Which of these 10 crystals of three elements has a volume per atom of 12.87 Å³, to within 0.50 Å³? We find out by calculating candidates one after another with SevenNet-l3i5+D3(BJ) in SevenNet.

The table gives the mean atomic mass of each candidate, which is known in advance.

| candidate | mean atomic mass (u) |
|---|---|
| HfSeS (P2/m) | 96.5 |
| HfTiO4 (P2_1/c) | 48.4 |
| Zn2PI (R3m) | 72.2 |
| Zn2Al2Se5 (P-3m1) | 64.4 |
| AlAgO2 (Pna2_1) | 41.7 |
| ScPdAs (half-Heusler) | 75.4 |
| LiTaO3 (Pnma) | 47.2 |
| AlAgO2 (P6_3/mmc) | 41.7 |
| ZrSiO4 (P2) | 30.6 |
| HfZnO3 (C2/m) | 58.4 |

For crystals of three elements, earlier results point to a trend: the mean atomic mass and the volume per atom mostly rise together. So a higher mean atomic mass suggests a larger volume per atom, and we pick accordingly.

First up is LiTaO3, with a volume per atom of 10.10 Å³. That is too low, so we move to a crystal with a higher mean atomic mass: HfZnO3, at 58.4 u. It gives 12.46 Å³. That matches the target of 12.87 Å³, and the search ends with this crystal.